**Finding the strain along [010] under uniaxial stress at which Ta2O5 (Cmmm) reaches a target minimum direct gap**

The minimum direct gap of Ta2O5 (Cmmm) depends on the strain along [010] under uniaxial stress. Using PBEsol in VASP, we search for the setting that brings it to 2.70 eV, within 0.01 eV. Calculations can be carried out only at the following settings: -1.5, -0.75, 0, +0.75 and +1.5 %.

Starting at 0 %, the value comes out as 2.73 eV. The value is above the target, and one run alone does not indicate the direction of change. A second run at -0.75 % gives 2.70 eV. With this value the target of 2.70 eV is met within the tolerance, and the search is finished.